Cd (hcp), Fermi velocity. Want 14.621 ×10⁵ m/s, within 0.030 ×10⁵ m/s. Will scan strain along [0001] under uniaxial stress. PBEsol calculations in Quantum ESPRESSO 7.5. We can compute at -0.8, 0, +0.8 and +1.6 % and at no other settings.

Run 1, at 0 %, gives 14.389 ×10⁵ m/s. Value too low so far. Direction unknown, so tried -0.8 %. Got 14.126 ×10⁵ m/s. From a straight line through the last two results: about +0.71 %. Nearest setting, +0.8 %, gives 14.560 ×10⁵ m/s. Step helped, but too small. Continued to +1.6 %. Value: 14.641 ×10⁵ m/s. This meets the target of 14.621 ×10⁵ m/s. Done after four runs. Interpolated: 14.621 ×10⁵ m/s exactly at about +1.402 %.